The question addressed here is which biaxial strain in the (001) plane yields a minimum direct gap of 4.3 eV for BaSrZrSnO6 (F-43m), within 0.1 eV. It is answered by LDA calculations in VASP. The settings accessible to the calculations are restricted to -2, -1, 0, +1 and +2 %.

Starting at 0 %, the calculation yields 4.5 eV. This value is too high. Since a single run does not show in which direction the setting must be changed, a second calculation is performed at -2 %, which gives 4.7 eV. A linear estimate from the last two runs places the target at about +2.0 %. The calculation is therefore performed at +2 %, the closest available setting, and yields 4.1 eV. The straight line through the two latest values crosses the target at roughly +0.7 %. Accordingly, +1 % is chosen as the nearest available setting, and 4.3 eV is obtained. The target value, 4.3 eV, is thus reached within the tolerance, and the search was stopped.